# Adjusting strain along [0001] under uniaxial stress to reach a target minimum direct gap in Mg3ZnO4 (R-3m)

Target for this search: a minimum direct gap of 3.145 eV for Mg3ZnO4 (R-3m), within 0.005 eV, set by choosing the strain along [0001] under uniaxial stress. The runs are done with PBE in VASP. At present, the calculations can be carried out at -0.5, 0, +0.5 and +1 % only.

The first run, at +1 %, gives 3.069 eV.

Too low at the extreme setting means the remaining settings are all on one side. The next run uses 0 % and returns 3.143 eV.

This lies within the tolerance, so the search ends here.